The task is to find, among 11 crystals of space group Imm2, one whose mean nearest-neighbour distance is 1.8100 Å within 0.0300 Å. Candidates are calculated one by one with PBEsol, using Quantum ESPRESSO.

The table below lists the mean atomic mass of each candidate, which is already known.

```
candidate,mean atomic mass (u)
Al2BAs3,48.3
Ti2SO,35.9
AlIn2AsP2,65.6
Ta2NbN3,82.8
In2AuSb3,132.0
YScInN3,48.5
Ga3AsN2,52.0
CdHg2Te3,149.4
NaLiC2,13.5
In2Se3,93.3
HfIn2Cu2SnO8,55.9
```

In the search that follows, one guide is the trend seen earlier for crystals of space group Imm2: where the mean atomic mass is higher, the mean nearest-neighbour distance is mostly larger as well.

For Ga3AsN2, the first candidate, the calculation gives 2.0350 Å. This is too high, so a crystal with a lower mean atomic mass comes next: NaLiC2, with 13.5 u. It gives 1.8203 Å. Here the target of 1.8100 Å is met, and the crystal in question has been found after two runs.